# On the pressure required for a specified density in Al (P6_3/mmc)

The aim is to determine the pressure at which the density of Al (P6_3/mmc) reaches 2.80 g/cm³ to within 0.01 g/cm³. The question is addressed through calculations with PET-OMAD-S in UPET 0.3.1. Runs were possible at 0, 1.5, 3 and 6 GPa only, and the discussion below is confined to these settings.

At 0 GPa, the initial calculation yields a value of 2.76 g/cm³. At 3 GPa, the calculation gives 2.87 g/cm³. This setting was selected because the preceding value was too low and because pressure raises the density. From the last two runs, a linear estimate gives about 1.1 GPa. Of the available settings, 1.5 GPa lies closest, and it yields 2.81 g/cm³. This lies within the tolerance, and the search therefore ends after three runs.